We ask which of 13 arsenic-doped crystals has a substitution energy of 2.482 eV, within 0.100 eV. The substitution energy is calculated with PET-OMat-S in UPET, one candidate at a time. Earlier calculations give the change in volume per atom of each candidate, as listed in the following table.

```
candidate      crystal structure                                                                defect  change in volume (%)
CdGeP2                     I-42d                                            As-doped, cell of 32 atoms                 0.824
MnGaGe                    P4/nmm                                            As-doped, cell of 24 atoms                 0.262
WSiC2                       P3m1  As-doped, −0.5% biaxial strain in the (0001) plane, cell of 32 atoms                 1.980
La3Si2                    P4/mbm                                            As-doped, cell of 30 atoms                -0.004
Mg2Cd3Se5                  I-4m2                                            As-doped, cell of 50 atoms                 0.252
Si3Ge                      P-6m2                                            As-doped, cell of 32 atoms                 0.540
FeGe2                     I4/mcm                                            As-doped, cell of 24 atoms                 0.291
Zr2Hf2Si4Se3S               I4mm                                            As-doped, cell of 48 atoms                 0.339
Sn2SeS3                     Imm2                                            As-doped, cell of 24 atoms                 1.171
ZnGaNO                    Pca2_1                                            As-doped, cell of 32 atoms                 4.806
GaN                  zinc blende                                            As-doped, cell of 54 atoms                 3.062
Si2Ge2Sn                     R3m                                            As-doped, cell of 30 atoms                 1.025
ZnCd2Te2Se                  P3m1                                            As-doped, cell of 24 atoms                -0.050
```

For arsenic-doped crystals, earlier results indicate that the substitution energy is mostly higher where the change in volume per atom is larger. This relation helps in choosing which candidate to try.

A first calculation on As-doped MnGaGe yields 0.076 eV. This is too low, so a crystal with a larger change in volume per atom is chosen next: As-doped GaN, with a change in volume per atom of 3.062 %. It gives 3.256 eV. The last two results, joined by a straight line, point to a change in volume per atom of about 2.380 %. We take As-doped WSiC2, whose change in volume per atom of 1.980 % is closest, and obtain 2.475 eV. This crystal is therefore the one being looked for, and the search stops.